Which of 12 crystals of space group P-6 that contain nitrogen has a density of 9.42 g/cm³, within 0.10 g/cm³? The density is computed one candidate at a time with SevenNet-0 in SevenNet 0.13.0.

For all candidates the mean atomic mass is known already:

```
candidate,mean atomic mass (u)
TiTaVN3,53.63
TaVN2,64.98
Ta4NbVN6,79.31
ZrTa2Nb2MoN6,68.24
HfTaVN3,75.40
ZrTaVN3,60.86
NbMo2N3,54.47
TaNbN2,75.47
TiTa2Nb2MoN6,64.63
Si3Ge3N8,29.59
Ta2NbN3,82.80
TaNbVN3,61.14
```

For crystals of space group P-6 that contain nitrogen, previous calculations show mean atomic mass and density mostly rising together: a higher mean atomic mass, a higher density. The choice follows from that. Starting with TaNbVN3: 9.26 g/cm³. Fell short. Next, TiTa2Nb2MoN6, whose mean atomic mass is higher at 64.63 u, gives 9.37 g/cm³. So this one matches 9.42 g/cm³, and the search ends here.